The biaxial strain in the (001) plane is sought at which the in-plane stress of BaMnSb2 (I4/mmm) comes to −0.803 GPa, to within 0.080 GPa. Runs use PBE with the unnamed code. Calculations are available only at -1, -0.5, +0.5 and +1 %.

The first run, at +1 %, gives 0.740 GPa.

The value so far is too high. Since more stretching needs more tensile stress, the next run uses +0.5 %, which gives 0.378 GPa.

A linear estimate through the last two points gives about −1.13 %, so the next run is at −1 %. It yields −0.802 GPa.

This is within the tolerance of the target, and the search ends after three runs.

The runs described above appear in the following table in order of execution.

| strain (%) | in-plane stress (GPa) |
|---|---|
| 1 | 0.740 |
| 0.5 | 0.378 |
| −1 | −0.802 |